Searching crystals of space group Pm for a target formation energy

We search 9 crystals of space group Pm for one with a formation energy of -0.57 eV/atom to within 0.04 eV/atom, running LDA calculations in VASP 6.6.1 one candidate at a time.

We already have the mean atomic mass for all candidates, as listed below.

| candidate | mean atomic mass (u) |
|---|---|
| Cu3Ag2PdSn2 | 93.78 |
| Zr3HfSi4 | 70.56 |
| YScAlGaN4 | 35.82 |
| Zr2TaWSi4 | 82.45 |
| Cu3Ag3Sn2 | 93.96 |
| AgAu5Sn2 | 166.27 |
| NiPd2IrSi4 | 72.01 |
| GaIn7As2P6 | 75.57 |
| Al2Cu3Ag3 | 71.03 |

In earlier results for crystals of space group Pm, mean atomic mass and formation energy mostly rise together: a higher mean atomic mass tends to mean a higher formation energy.

We start with AgAu5Sn2, whose formation energy comes out as -0.08 eV/atom. That is too high, so the next candidate should have a lower mean atomic mass: Cu3Ag3Sn2, with 93.96 u. It gives 0.03 eV/atom. This time the rule of thumb fails: Cu3Ag3Sn2 takes us further from the target, which shows that the mean atomic mass alone does not decide the outcome. We continue. Since the result is above the target, we pick a crystal with a lower mean atomic mass, namely Zr3HfSi4 (70.56 u). It gives -0.99 eV/atom. A linear estimate from the last two results points to a mean atomic mass near 80.20 u. Among those left, Zr2TaWSi4 is closest with 82.45 u, and its result is -0.59 eV/atom. That matches the target of -0.57 eV/atom, so this is the crystal we were looking for, found after four runs.